The aim of this part of the work was to locate the share of Pt replaced by Au for which the longitudinal speed of sound of Pt (fcc) equals 3.10 km/s within a tolerance of 0.04 km/s. The calculations were carried out with PET-OMAD-S in UPET. Since runs are possible only at 0, 25, 50, 75 and 100 %, the answer is restricted to these values.

The search started from 0 %, which gives a value of 3.83 km/s.

With the first run at the edge of the range giving too high a value, the search could continue in one direction only, and the run at 50 % then gave 3.59 km/s.

Because the value moved towards the target but fell short, we went on to 100 %, where the calculation yields 3.09 km/s.

This result, 3.09 km/s at 100 %, lies within the tolerance of the target, so the search ends after three runs.

If one interpolates between the runs, the target of exactly 3.10 km/s is reached near 99.0 %.

The runs described above are summarized in the following table in the sequence in which they were made.

| share replaced (%) | longitudinal speed of sound (km/s) |
|---|---|
| 0 | 3.83 |
| 50 | 3.59 |
| 100 | 3.09 |